The task is to find the biaxial strain in the (010) plane giving MgZn2CdS4 (Amm2) a band gap of 2.227 eV, to within 0.020 eV. Runs are done with r2SCAN in VASP. Calculations can be run at 0, +1.2, +2.4 and +3.6 % and at no other settings.

Starting at 0 % gives 2.418 eV. Result of the first run: too high, at the end of the range of settings. The search therefore continues on the one remaining side, with +2.4 %, which gives 2.237 eV. This is close enough to the target, and the search ends after two runs.